**Choosing the biaxial strain in its plane at which WS2 (single layer) attains a required minimum direct gap**

This section looks for the biaxial strain in its plane at which the minimum direct gap of WS2 (single layer) comes to 2.299 eV (to within 0.020 eV). The calculations use GLLB-SC in GPAW. The crystal structures had been relaxed beforehand with another method, r2SCAN. Runs are possible at -1, -0.5, 0, +0.5 and +1 % and at no other settings.

At 0 %, the starting point, the result is 2.403 eV. The value is too high. A single run cannot tell us in which direction to move, so we try +1 % next, which gives 2.189 eV.

A straight line through the last two runs reaches the target at about +0.49 %. The nearest available setting is +0.5 %, which gives 2.297 eV. The result falls within the tolerance, so no further runs are needed. In all, three runs were made.